Calculations with r2SCAN in GPAW determine which biaxial strain in the (001) plane brings the density of KTaO3 (cubic perovskite) to 7.43 g/cm³, within 0.02 g/cm³. Only the settings -3.6, -2.4, -1.2 and 0 % are accessible to the calculations.

Starting point: 0 %, with a result of 7.01 g/cm³.

−1.2 % is chosen next because the value so far is too low and stretching a crystal usually lowers its density. It gives 7.15 g/cm³.

A straight line through the last two runs reaches the target at about −3.6 %. The nearest available setting is −3.6 %, which gives 7.44 g/cm³.

That lies within the tolerance, so no further run is needed. Total: three runs.

Below, the complete sequence of runs is given as a table, from first to last.

| strain (%) | density (g/cm³) |
|---|---|
| 0 | 7.01 |
| −1.2 | 7.15 |
| −3.6 | 7.44 |